At which strain along [11-20] under uniaxial stress does the minimum direct gap of BN (P6_3/mmc) come to 4.87 eV, within 0.01 eV? This is answered with HSE06@PBE in GPAW 26.7.0. All structures had first been relaxed with rev-vdW-DF2. Runs are available only at -2, -1, 0, +1 and +2 %.

The search starts at 0 %. This gives 4.85 eV. This is too low. One run does not show which way to go. So a second run is made at −1 %. It gives 4.87 eV. With this, the target is reached. Two runs were needed in total.